At which biaxial strain in the (0001) plane does the strain normal to the plane of MgGeN2 (R3m) reach 0.410 %, within 0.070 %? This is answered here by calculations with PBE in Quantum ESPRESSO. The runs were limited to -2, -1, +1 and +2 %, and any answer has to be chosen from among these settings.

Run one is made at -2 %. It gives 0.740 %. Because a crystal that is stretched in a plane usually gets thinner across it, a result that is too high tells us which side to search on. The next run uses +1 % and gives -0.350 %.

From the last two runs, a linear estimate places the target at roughly -1.1 %. The next run is at -1 %, the closest available setting, and yields 0.374 %. The value is within the tolerance, which completes the search after three runs.